Here we search among crystals. There are 13 crystals of three elements to choose from. We want a band gap of 2.97 eV (within 0.10 eV). Each calculation uses VASP 6.6.1 with PBE+D3(BJ) and covers one candidate.

To guide the choice, we use the mean atomic mass. It is known for all candidates, as listed below.

| candidate | mean atomic mass (u) |
|---|---|
| H8SO6 (P1) | 9.1 |
| Na3TeH (Pm-3m) | 39.5 |
| Tl2Te2O (P-3m1) | 136.0 |
| Zr2BAs3 (P3m1) | 69.7 |
| ZrBiSe3 (P3m1) | 107.4 |
| MgBe2S4 (P-3m1) | 24.4 |
| Cs2Ga2Se5 (C2/c) | 88.9 |
| AgInTe2 (I-42d) | 119.5 |
| ZrHSe2 (P-3m1) | 62.5 |
| LaPd3P (I-43m) | 97.8 |
| H4C2O (P2_1/c) | 6.3 |
| Sn5Se6S4 (P1) | 79.7 |
| Ga8TeS7 (Pm) | 56.9 |

We can use a trend seen in crystals of three elements. Those with a higher mean atomic mass mostly have a smaller band gap.

1. Our first calculation is for ZrBiSe3. It gives 0.00 eV.
2. With the result below the target, the search moved to Na3TeH, whose mean atomic mass is lower at 39.5 u, and obtained 2.87 eV.

Target met. The result for Na3TeH is 2.87 eV. The search took two runs in all.